### Which pressure gives YScAl2O6 (R32) the lattice parameter c we want?

Using PBEsol in Quantum ESPRESSO 7.5, I look for the pressure at which the lattice parameter c of YScAl2O6 (R32) equals 12.44 Å, within 0.01 Å. Runs are available at 0, 1.5, 3, 4.5 and 6 GPa and at no other setting.

I begin with 0 GPa, which yields 12.51 Å.

With the value too high, I look at what we know: pressure usually shortens the lattice parameters. This points me to 3 GPa, and that run gives 12.44 Å.

The result lies within the tolerance, so I am done after two runs.